Selecting crystals of space group R3m by their longitudinal speed of sound

Among 11 crystals of space group R3m, we searched for one with a longitudinal speed of sound of 4.134 km/s to within 0.100 km/s. Each candidate was calculated in turn with r2SCAN as implemented in the unnamed code.

The table below lists the volume per atom of each candidate, taken from earlier calculations.

```
candidate  volume per atom (Å³)
Ga3InSbP3                23.593
ZrNbMoC2                 13.255
KNbO3                    13.013
ZnCdO2                   13.889
Pb4TeSe3                 31.428
GaInSbP                  27.435
TaNbMoC2                 12.383
NbVCS                    12.772
MgHgTe2                  34.618
ZnBe3SeS3                16.407
AlIn3Sb3P                31.078
```

Among crystals of space group R3m, a larger volume per atom mostly goes with a lower longitudinal speed of sound, according to earlier results. We use this to guide the search.

1. For the first candidate, NbVCS, the longitudinal speed of sound came out as 6.854 km/s.
2. To lower the result, the next candidate needed a larger volume per atom. GaInSbP, with 27.435 Å³, gave 4.540 km/s.
3. From the last two results, a linear estimate puts the target at a volume per atom of roughly 30.008 Å³. Among those left, AlIn3Sb3P is nearest with 31.078 Å³. It yielded 4.131 km/s.

It is therefore the crystal that was looked for. The search required three runs.